**Picking a crystal by its Debye temperature: a look at crystals that contain germanium**

The search is for one of 11 crystals that contain germanium with a Debye temperature of 907 K, give or take 10 K. Each candidate is calculated in turn with MACE-MPA-0 in MACE 0.3.16. Each candidate's mean atomic mass is known in advance, as the table shows:

| candidate | mean atomic mass (u) |
|---|---|
| Si3Ge5C2 (R3m) | 47.14 |
| GeSeS (I2_12_12_1) | 61.22 |
| ZnGeP2 (P-4m2) | 49.99 |
| AlGe2Sn (Pmm2) | 72.74 |
| Ti3Co3Si2Ge (P-6) | 49.91 |
| HfNiGe (P4/nmm) | 103.27 |
| TiSi2GeO8 (Imm2) | 25.39 |
| Ru2SiGe (Pmn2_1) | 75.71 |
| SrGe2PbO6 (Fm-3m) | 53.61 |
| CoNi3SiGe3 (Pm) | 60.12 |
| Na2Ga2Si3GeO12 (P1) | 26.71 |

Previous results give us a rule of thumb for crystals that contain germanium. When their mean atomic mass is higher, their Debye temperature is mostly lower, and this guides the choice. Si3Ge5C2 goes first, and its Debye temperature comes out at 352 K. Since the value falls short, we look for a lower mean atomic mass and choose TiSi2GeO8, with 25.39 u. Its result is 907 K. So this is the crystal we set out to find, and it took two runs to get there.